This search looks for the biaxial strain in the (110) plane that gives SrF2 (fluorite) a volume per atom of 16.531 Å³, within 0.040 Å³. Each run is a calculation with PET-OMat-S in UPET. The calculations could be run only at -2, -1, 0, +1 and +2 %.

A first run at 0 % returns 16.817 Å³. A known effect guides the next step: stretching a crystal usually gives it more volume. The value so far is too high. So the search moves to -2 %. That run gives 16.422 Å³. The last two runs define a straight line. It hits the target at roughly -1.4 %. At -1 %, the nearest setting, the value is 16.618 Å³. The search ends without a match. Settings -2 % and -1 % are neighbours, and the target of 16.531 Å³ lies between their results. Neither result is within the tolerance, though. The closer of the two is -1 %, at 16.618 Å³. A straight line between them would reach the target at about -1.4 %.